Adjusting strain along [11-20] under uniaxial stress to reach a target band gap in AlB5N6 (R32)

The aim is to find the strain along [11-20] under uniaxial stress at which the band gap of AlB5N6 (R32) reaches 3.900 eV, within 0.008 eV, using PBE+D3(BJ) calculations in Quantum ESPRESSO 7.5. We can run the calculations at -1.6, -0.8, 0, +0.8 and +1.6 %, and at no other settings.

A first run at 0 % comes out at 3.786 eV.

That is too low, and one run does not show which way to go, so a second run follows at -1.6 %. It gives 3.900 eV. That is close enough to 3.900 eV, and the search stops after two runs.